At which thickness of a film with (010) faces does the ionisation energy of Ga3InAs4 (Cm) come to 5.18 eV, within 0.02 eV? Calculations with PBEsol in GPAW 26.7.0 answer this. Keep in mind that calculations are possible at 4.1, 6.1, 8.2 and 10.2 Å only.

At 4.1 Å, the first run gives 5.49 eV. Since the starting setting was an extreme one and its result came out too high, the search can only move in one direction. Trying 6.1 Å gives 5.30 eV.

Right direction, but not far enough yet. A run at 10.2 Å gives 5.07 eV. The runs at 6.1 Å and 10.2 Å bracket the target. Between them, at 8.2 Å, the result is 5.18 eV. Since this is within the tolerance, no further runs are needed. In total the search took four runs.